Adjustment of biaxial strain in the (0001) plane to obtain a given mean nearest-neighbour distance in VWMo2Se8 (P-6m2)

Calculations with PBE+D3(BJ) in GPAW 26.7.0 are used to identify the biaxial strain in the (0001) plane that brings the mean nearest-neighbour distance of VWMo2Se8 (P-6m2) to 2.5254 Å, within 0.0007 Å. For this purpose, computations are limited to the values 0, +0.5, +1 and +1.5 %.

At 0 %, the first run produces a value of 2.5160 Å. It is known that stretching a crystal usually moves its atoms apart. As the value at this stage is too low, the search proceeds to +1 %, which gives 2.5234 Å. Drawing a straight line through the two most recent runs gives an estimate of about +1.27 %. Of the available settings, +1.5 % lies nearest, and the run there gives 2.5270 Å. Although the results for the adjacent settings +1 % and +1.5 % enclose the target of 2.5254 Å, both lie outside the tolerance. Of the two, +1.5 % gives the closer value, 2.5270 Å. On a linear interpolation the target would be reached at about +1.28 %.